**Band gap among crystals of four elements**

To find which of 15 crystals of four elements came to a band gap of 5.9 eV, within 0.2 eV, candidates were calculated singly in VASP 6.6.1 with HSE03. The crystal structures had been relaxed with PBE before these calculations. Each candidate's mean atomic mass had been known before the search and is given here.

```
candidate           mean atomic mass (u)
KLi2AuO2 (P1)                      46.99
Co2WMoO8 (P2)                      43.80
Fe2SnPbO6 (R3)                     53.36
AlInSbAs (Pmm2)                    84.62
GaInAsP (Pmm2)                     72.61
Sc2AlGaO6 (R3)                     28.26
Cs2AlCuBr6 (Fm-3m)                 83.58
MgCd2Se2S (Imm2)                   73.19
MgGa2SiO6 (P-6m2)                  28.78
YScInN3 (P3m1)                     48.45
ZrHfTi2O8 (I-4m2)                  41.12
Hf2TiSiO8 (I-4m2)                  46.74
HfTiPb2O6 (I4mm)                   73.68
Ti3Pt3SiGe2 (C222)                100.24
BaSrTi2O6 (Fm-3m)                  41.67
```

Earlier results for crystals of four elements showed that those with a higher mean atomic mass mostly had a smaller band gap, and this guided the choice of candidates. For the first candidate, ZrHfTi2O8, the result was 4.8 eV. A candidate with a lower mean atomic mass was needed because the result was too low. Sc2AlGaO6, with 28.26 u, gave 5.9 eV. This crystal matched the target of 5.9 eV, and the search was ended after two runs.